Search over strain along [1-100] under uniaxial stress for a prescribed mean nearest-neighbour distance of CdSe (wurtzite)

We sought the strain along [1-100] under uniaxial stress at which the mean nearest-neighbour distance of CdSe (wurtzite) reaches 2.647 Å, within 0.001 Å, using MACE-MPA-0+D3(BJ) calculations in MACE. Runs are available at -2.4, -1.2, 0, +1.2 and +2.4 % and at no other settings.

The first run, at 0 %, gives 2.657 Å. The value obtained so far is too high. Since stretching a crystal usually moves its atoms apart, the next run was made at −2.4 %, which gives 2.647 Å. The target of 2.647 Å is met at −2.4 %, where the value is 2.647 Å. This required two runs in total.